## Setting the lattice parameter a of Na6ZnGa2 (C2/m) by adjusting the share of Na replaced by Li

Question: at which share of Na replaced by Li does the lattice parameter a of Na6ZnGa2 (C2/m) reach 8.568 Å, within 0.060 Å? Calculations with PBEsol in GPAW answer it. Runs are possible only at 0, 33.3, 50, 83.3 and 100 %.

Starting at 100 % gives 7.864 Å. The opening run took the outermost setting and fell short of the target. This leaves a single direction open. Moving to 83.3 % gives 7.943 Å. The step helped but was too small, so 50 % is tried next and gives 8.585 Å. This meets the target of 8.568 Å within tolerance, and no further runs are needed.

Below are all runs from this page, in the order they were made.

```json
[
  {"share replaced (%)": 100, "a (Å)": 7.864},
  {"share replaced (%)": 83.3, "a (Å)": 7.943},
  {"share replaced (%)": 50, "a (Å)": 8.585}
]
```